Finding the thickness of a film with (110) faces that gives AlIr (CsCl type) the wanted density of states near the Fermi level

The task is to determine the thickness of a film with (110) faces that brings the density of states near the Fermi level of AlIr (CsCl type) to 0.53 states/eV per atom ± 0.01 states/eV per atom, by calculations with PBEsol in GPAW 26.7.0. No setting other than 6.3, 8.5, 10.6 and 12.7 Å is available for a run.

The search begins at 10.6 Å, which gives 0.32 states/eV per atom. The result lies below the target. To learn which way to move, a second run is made at 8.5 Å. It gives 0.41 states/eV per atom.

The target has not yet been reached in this direction, so 6.3 Å, further along, is tried next and gives 0.53 states/eV per atom. This meets the tolerance. The search is complete.